Here is how I searched 13 crystals of space group P1 for a formation energy of −3.356 eV/atom, within 0.090 eV/atom. The runs used r2SCAN in the unnamed code, one candidate at a time.

Each candidate's mean atomic mass was already available:

<table>
<tr><th>candidate</th><th>mean atomic mass (u)</th></tr>
<tr><td>PtSi3P2</td><td>57</td></tr>
<tr><td>TaSbO5</td><td>55</td></tr>
<tr><td>CdCu2SnTe4</td><td>109</td></tr>
<tr><td>Al3In3Sb2AsP3</td><td>70</td></tr>
<tr><td>Co6PtRh4Ir</td><td>96</td></tr>
<tr><td>LuYAl6O12</td><td>31</td></tr>
<tr><td>ZnCu2GeTeSe3</td><td>79</td></tr>
<tr><td>Nb2PtIrW2Mo2</td><td>142</td></tr>
<tr><td>Si14Ge4SnC</td><td>41</td></tr>
<tr><td>In4As2PN</td><td>82</td></tr>
<tr><td>Be4Se3S5</td><td>36</td></tr>
<tr><td>Si3SnSe7S</td><td>66</td></tr>
<tr><td>TiTaNbCN2</td><td>60</td></tr>
</table>

For crystals of space group P1, earlier results show a clear trend. A higher mean atomic mass usually means a higher formation energy. So I picked candidates with that in mind.

I started with TiTaNbCN2, which gave −1.037 eV/atom.

That is too high, so I picked a crystal with a lower mean atomic mass: Be4Se3S5, at 36 u. It gave −0.484 eV/atom.

Be4Se3S5 went the wrong way, despite the rule of thumb. Mean atomic mass clearly isn't the whole story. The search continued. Since the value is too high, the next candidate is LuYAl6O12, with a lower mean atomic mass of 31 u. Its result is −3.324 eV/atom.

That matches −3.356 eV/atom within the tolerance. This is the one. It took three runs.